# Among films that contain tin, a crystal with a given electron affinity

Among 10 films that contain tin, the aim is to find one with an electron affinity of 5.67 eV, within 0.04 eV, by calculating the electron affinity with PBEsol in the unnamed plane-wave code for one candidate after another.

Earlier calculations provide the mean nearest-neighbour distance for every candidate, as collected in the following table.

\begin{tabular}{lrrr}
\hline
candidate & crystal structure & film & mean nearest-neighbour distance (Å) \\
\hline
Sn3N4(0001) & P6\_3/m & 6.9 Å & 2.06 \\
MgSnAs2(11-20) & R3m & 4.3 Å & 2.53 \\
GeSn4Te5(100) & I4 & 4.9 Å & 2.82 \\
Sn2S3(010) & Pnma & 7.6 Å & 2.45 \\
PtSnTe4(110) & Imma & 11.4 Å & 2.69 \\
BeSnAs2(110) & I-42d & 7.9 Å & 2.32 \\
SnSiO4(100) & P-42\_1m & 8.9 Å & 1.79 \\
Ge4Sn2Te3Se3(010) & Cm & 6.3 Å & 2.64 \\
ThPdSn(110) & half-Heusler & 9.5 Å & 2.78 \\
Ag2SnTe2Se(010) & Cmc2\_1 & 20.1 Å & 2.65 \\
\hline
\end{tabular}

Since earlier results for films that contain tin show a larger mean nearest-neighbour distance mostly going with a smaller electron affinity, the candidates are chosen accordingly.

To begin with, GeSn4Te5(100) is calculated and yields 4.05 eV. That is too low, so a crystal with a smaller mean nearest-neighbour distance comes next: Sn3N4(0001), whose mean nearest-neighbour distance is 2.06 Å. It gives 5.06 eV. Next, because the value is too low, comes SnSiO4(100), whose mean nearest-neighbour distance of 1.79 Å is smaller. Its result is 5.67 eV. Since this is within the tolerance of the target value, this crystal is the one that was looked for, found after three runs.